To find the pressure at which Bi4Te4SeS (C2/m) attains a lattice parameter b of 4.22 Å, within 0.01 Å, we performed a series of PET-MAD-S 1.6+D3(BJ) calculations with UPET 0.3.1. Since runs are possible only at 0, 2, 4, 6 and 8 GPa, the answer is restricted to these values.

At 0 GPa, the initial run gives 4.27 Å. It is known that pressure usually shortens the lattice parameters. As the current result was too high, this pointed to 4 GPa as the next setting, and the run there gave 4.18 Å. The straight line defined by the last two results crosses the target at approximately 2.2 GPa, so the next run was made at 2 GPa, the nearest available setting. It yields 4.22 Å. The result is thus within the tolerance, and the search concluded after three runs in total.

All calculations referred to in the preceding paragraphs are gathered in the table below, listed chronologically.

| pressure (GPa) | b (Å) |
|---|---|
| 0 | 4.27 |
| 4 | 4.18 |
| 2 | 4.22 |